We searched 14 crystals that contain boron for one with a maximum zone-centre phonon frequency without LO shift of 945.0 cm⁻¹, within 40.0 cm⁻¹, computing the maximum zone-centre phonon frequency without LO shift of each candidate in turn with rev-vdW-DF2 in VASP. From earlier calculations, the candidates have the following values of volume per atom.

| candidate | structure | volume per atom (Å³) |
|---|---|---|
| AlB2N3 | R-3c | 10.3 |
| B3SbN2 | P31m | 13.8 |
| B2PN | Amm2 | 12.2 |
| BN | P6_3/mmc | 8.9 |
| InB2N3 | R-3c | 11.1 |
| BSb | P3m1 | 18.3 |
| B4PN3 | P-6m2 | 10.7 |
| B3PN2 | Cm | 9.7 |
| ScBN2 | Pmma | 10.0 |
| AlBCO | P3m1 | 9.8 |
| GaBP2 | P-6m2 | 20.4 |
| BPS4 | I222 | 21.3 |
| B2Se3 | R-3c | 21.1 |
| B6PN5 | P-6m2 | 10.2 |

For crystals that contain boron, earlier results show a lower maximum zone-centre phonon frequency without LO shift mostly where the volume per atom is larger, so this trend guides the search.

The search began with InB2N3, with a result of 1127.3 cm⁻¹. The value is above the target, and the next candidate therefore has a larger volume per atom. For B3SbN2, with 13.8 Å³, the result is 1106.3 cm⁻¹. Since the result is too high, we chose BSb, whose volume per atom is larger at 18.3 Å³, and obtained 562.1 cm⁻¹. Taken together, the results so far and the rule guiding the search place the wanted crystal at a volume per atom between 13.8 Å³ and 18.3 Å³, but none of the remaining untried candidates falls in that range. The closest result was that of B3SbN2, at 1106.3 cm⁻¹, so the search ends here after three runs without a match.